This part looks for the biaxial strain in the (0001) plane that gives Zn6SeS5 (P3m1) a mean nearest-neighbour distance of 2.301 Å, within 0.001 Å. All runs use PBEsol in VASP. The settings we can compute are limited to -3, -2, -1 and 0 %.

The first run, at 0 %, gives 2.328 Å. The value so far is too high. Since stretching a crystal usually moves its atoms apart, the next setting to try is −2 %, which gave 2.311 Å. From a straight line through the two latest points, the target should lie near −3.2 %. At −3 %, the nearest available setting, we get 2.301 Å. That is within the tolerance, so the search stops here.